The task in this exercise is to find the thickness of a film with (110) faces that brings the band gap of MgO (rock salt) to 2.13 eV, to within 0.01 eV, using PBEsol as implemented in VASP. Calculations are available only at the following settings: 6, 8.9, 11.9 and 14.9 Å.

We begin at 14.9 Å and obtain 2.17 eV.

Our first choice was an extreme setting, and it produced a value that is too high. Only one side of the range is left to search. Running 11.9 Å gives 2.13 eV. We have reached the target of 2.13 eV within the tolerance, so we stop.